At which pressure does Mg2GeSnO6 (R3) reach a minimum optical phonon frequency of 183.9 cm⁻¹, within 0.6 cm⁻¹? Rigid-ion Morse calculations in LAMMPS answer this. Runs can be made at 0, 2, 4 and 8 GPa only.

Start at 0 GPa, which gives 179.5 cm⁻¹. Since the first run, at an end setting, already gave a value that is too low, only one side is left. Next: 4 GPa, giving 185.6 cm⁻¹. The last two runs, joined by a straight line, point to about 2.9 GPa. At 2 GPa, the closest available, the result is 182.8 cm⁻¹. Between neighbouring settings 2 GPa and 4 GPa the result passes 183.9 cm⁻¹ without coming within the tolerance. Best: 2 GPa, 182.8 cm⁻¹. Interpolated estimate: about 2.8 GPa.